Which pressure gives TiB2 (P6/mmm) a lattice parameter c of 3.227 Å, within 0.001 Å? We find out by calculation with PBE in VASP. Only the settings 0, 1.5, 3 and 4.5 GPa are open to us.

At 1.5 GPa, the first run yields 3.218 Å.

So far the value is too low. We know that pressure usually shortens the lattice parameters. The search therefore moves to 0 GPa. The result is 3.226 Å.

The result is close enough to 3.227 Å. The search is complete after two runs.